**Tuning the minimum direct gap of HfTiS4 (single layer) by biaxial strain in its plane**

The aim was to find the biaxial strain in its plane at which HfTiS4 (single layer) attained a minimum direct gap of 0.50 eV within 0.01 eV. Calculations were performed with PBEsol in VASP. The crystal structures had been relaxed with PBE before these calculations. Only the settings 0, +1, +2 and +3 % were available for the calculations.

At +2 %, the initial run resulted in 0.58 eV.

The first value was too high. To find the direction of change, a run at +3 % was added, yielding 0.64 eV.

Drawing a straight line through the last two points gave an estimate of about +0.7 %. The nearest available setting was +1 %, which gave 0.50 eV.

This met the target of 0.50 eV within the tolerance, completing the search after three runs.